For LaPb3 (Cu3Au type), we search for the share of Pb replaced by Sn at which the density equals 10.758 g/cm³ within 0.200 g/cm³. All runs use WC in SIESTA. Only 0, 33.3, 66.7 and 100 % are available as settings for the runs.

The first run, at 100 %, gives 7.620 g/cm³. We start at the end of the available settings, and the value comes out too low. The remaining settings all lie on one side, so we take 66.7 % next and find 8.697 g/cm³. The last two runs, joined by a straight line, reach the target near 3 %. The run at 0 %, the nearest setting, returns 10.679 g/cm³. The result meets the target 10.758 g/cm³ within the tolerance, and we stop here after three runs.